The aim is to find, among 11 crystals that contain cadmium, one with a transverse speed of sound of 2.66 km/s, to within 0.04 km/s. The transverse speed of sound is calculated with PET-MAD-S 1.6 in UPET, one candidate at a time. Known values of mean atomic mass for all candidates are as follows.

```
candidate     structure  mean atomic mass (u)
Mg2CdTe2Se         P3m1                    83
MgCdSi2As4          I-4                    62
Zn2Cd4Te5Se        Pmm2                   108
Cd2HgTe2Se         P3m1                   127
V2Cd2O7            C2/m                    40
Mg5Cd             P-62m                    39
CdSi4              Fmmm                    45
ZnCdHgTe3          P3m1                   127
Mg3Zn4Cd2Se9         Cm                    71
LuCdGe           P6_3mc                   120
SrCdF4             R-3m                    46
```

In crystals that contain cadmium, as earlier results show, a lower transverse speed of sound mostly accompanies a higher mean atomic mass. The search uses this as a guide. The search starts with V2Cd2O7, which gives 2.49 km/s. Below target. Next is Mg5Cd, whose mean atomic mass is lower, at 39 u. It returns 2.64 km/s. This crystal is the one sought, and the search ends.